Which of 14 crystals that contain chromium has a maximum zone-centre phonon frequency without LO shift of 605.6 cm⁻¹, within 30.0 cm⁻¹? The maximum zone-centre phonon frequency without LO shift is calculated with r2SCAN in the unnamed plane-wave code, one candidate at a time.

The table lists the mean nearest-neighbour distance for each candidate, taken from earlier calculations.

| candidate | structure | mean nearest-neighbour distance (Å) |
|---|---|---|
| ScCrO3 | R3c | 1.9919 |
| TaCrN | P4/nmm | 2.1018 |
| Cr2CdS4 | spinel | 2.4353 |
| CrPt3 | Cu3Au type | 2.7551 |
| Cr2S3 | R-3 | 2.3912 |
| CrSi2 | P6_422 | 2.4520 |
| Ti2CrPt | Heusler | 2.6593 |
| K2CrO4 | Cmcm | 1.9471 |
| Ta8Cr | I4/mmm | 2.7764 |
| CrAgS2 | R3m | 2.4099 |
| CrPb2O5 | C2/m | 1.8901 |
| Cr2Tl | I4/mmm | 2.5519 |
| Na3CrF6 | P-31c | 2.0156 |
| Nb5Cr4W | P4/mmm | 2.6879 |

The choice rests on earlier results for crystals that contain chromium, in which a larger mean nearest-neighbour distance mostly comes with a lower maximum zone-centre phonon frequency without LO shift.

The first calculation, for Cr2CdS4, gives 387.2 cm⁻¹.

That lies below the target. Choosing a smaller mean nearest-neighbour distance leads to TaCrN, at 2.1018 Å, which gives 588.0 cm⁻¹.

Its result matches the target of 605.6 cm⁻¹ within the tolerance, and the search stops after two runs.